Target: a mean nearest-neighbour distance of 1.9569 Å ± 0.0006 Å for Fe5NiO8 (R-3m). Setting varied: biaxial strain in the (0001) plane. Method: PBE, run in VASP 6.6.1. Runs are possible only at the following settings: -0.5, 0, +0.5 and +1 %.

A first run at 0 % yields 1.9605 Å.

So far the value is too high, and stretching a crystal usually moves its atoms apart. Hence the next run uses -0.5 %. Result: 1.9565 Å. This lies within the tolerance of the target, so no further run is needed. Total: two runs.